### A target minimum direct gap among crystals of three elements

Problem: which of 12 crystals of three elements has a minimum direct gap of 1.59 eV, within 0.10 eV? The minimum direct gap is calculated with r2SCAN+D3(BJ)-ATM in the unnamed plane-wave code, one candidate at a time.

Earlier calculations give the mean nearest-neighbour distance for each candidate, as listed below.

| candidate | structure | mean nearest-neighbour distance (Å) |
|---|---|---|
| Al3AsP2 | P3m1 | 2.3767 |
| Sc3InN4 | Pmm2 | 2.1340 |
| Zn4TeSe3 | P3m1 | 2.4659 |
| BaZrO3 | I4/mcm | 2.2613 |
| Y2CdS4 | spinel | 2.6054 |
| Zr3Se4S2 | C2/m | 2.6183 |
| Al5GaP6 | P31m | 2.3598 |
| Al2InSb3 | Cm | 2.6834 |
| Al3AsP2 | Imm2 | 2.3765 |
| MgCdSe2 | I-42d | 2.5822 |
| HfSiO4 | F-43m | 1.6694 |
| TaNO | P2_1/c | 2.0197 |

The choice is guided by earlier results for crystals of three elements: in these, a larger mean nearest-neighbour distance mostly comes with a smaller minimum direct gap.

The search begins with Al2InSb3, which gives 1.25 eV. Since the value is below the target, we move to a smaller mean nearest-neighbour distance and take Y2CdS4, whose mean nearest-neighbour distance is 2.6054 Å. The result is 1.57 eV. The result is within the tolerance, so this is the crystal that was looked for.